The task is to find which of 12 crystals of space group P-3m1 has a Debye temperature of 236 K, within 20 K. Single-candidate runs with SevenNet-0 in SevenNet 0.13.0 are used.

The following table gives the mean atomic mass, known beforehand, for every candidate.

```
candidate,mean atomic mass (u)
Ti3SnPb2O9,54.7
SnPb2Se3,128.3
Nb2Mn,80.2
Ba3TiTa2O9,64.4
Al2GaF9,24.6
Ce2ZrS6,62.6
TaNbC2,74.5
ScGa2InO6,39.5
YSc2N3,36.8
CoNiP2,44.9
Na2FeCoO4,28.1
Ba3V2CdO9,51.4
```

In earlier results for crystals of space group P-3m1, mean atomic mass and Debye temperature mostly move in opposite directions, with a higher mean atomic mass corresponding to a lower Debye temperature. Candidates are chosen accordingly. ScGa2InO6 is taken first. Result: 520 K. The result is too high. Nb2Mn, with a higher mean atomic mass of 80.2 u, follows and gives 244 K. This crystal satisfies the tolerance for the target value 236 K, which ends the search after two runs.